# Setting the lattice parameter b of Sb2Se3 (Pnma) by varying the share of Sb replaced by As

We ask at which share of Sb replaced by As the lattice parameter b of Sb2Se3 (Pnma) reaches 3.857 Å, within 0.010 Å. We answer this with HSE06+D3 calculations in VASP. Calculations are available only at 0, 37.5, 62.5, 75 and 100 %.

The initial setting is 62.5 %. It yields 3.790 Å. This is below the target. We probe a second setting, 100 %, to find the trend. The result is 3.690 Å. We draw a straight line through the last two results. It reaches the target at about 37 %. At 37.5 %, the nearest option, we obtain 3.857 Å. The target, 3.857 Å, is thus met within the tolerance. In total the search took three runs.